The aim is to find, among 12 crystals of space group P-3m1, a crystal with an elastic constant C13 of 156.8 GPa, accepted within 6.0 GPa. Each candidate is calculated separately with PBEsol, using the unnamed plane-wave code. For each candidate, the mean nearest-neighbour distance is already known from previous calculations and is listed below.

```
candidate   mean nearest-neighbour distance (Å)
Mg3P2                                    2.5793
In2O3                                    2.1570
Sc2Se3                                   2.6320
In2CuAg                                  2.6621
Ce2GdO3                                  2.4195
Zr2SiN3                                  2.0915
Y3Mg2Al                                  3.1721
Ba3Zr2HfO9                               2.2566
ScInCu2O4                                1.8953
Ba2TiMnSe6                               2.6551
Zr2BC                                    2.3681
Ti2VC3                                   2.1066
```

In earlier results for crystals of space group P-3m1, the elastic constant C13 mostly falls as the mean nearest-neighbour distance rises, so that a larger mean nearest-neighbour distance goes with a lower elastic constant C13. The candidates are chosen accordingly.

The first calculation is for Sc2Se3. Its elastic constant C13 comes out as 6.2 GPa. Since the value is too low, a candidate with a smaller mean nearest-neighbour distance is chosen next. This is Zr2SiN3, whose mean nearest-neighbour distance is 2.0915 Å, and its result is 180.9 GPa. From the last two points, a straight line predicts a mean nearest-neighbour distance of roughly 2.1661 Å. The nearest remaining crystal is In2O3, with 2.1570 Å. It yields 116.3 GPa. Because the value is too low, the search turns to Ti2VC3, which has a smaller mean nearest-neighbour distance (2.1066 Å). The calculation gives 160.1 GPa. This crystal is the one that was looked for, so the search ends here.